Consider SiGe (Cm). Calculations with PBE in GPAW 26.7.0 are used to find the pressure at which its mean nearest-neighbour distance equals 2.375 Å, to within 0.001 Å. In this exercise the calculations can be carried out only at the settings 0, 1, 2 and 3 GPa, so the answer must be chosen from among these values.

At 1 GPa, the starting point, the result is 2.393 Å.

At this stage the value is too high. It is known that pressure usually brings the atoms closer together, and so the setting 3 GPa should bring the value closer to the target. The run gives 2.374 Å. This is within the tolerance of the target, so the search ends here.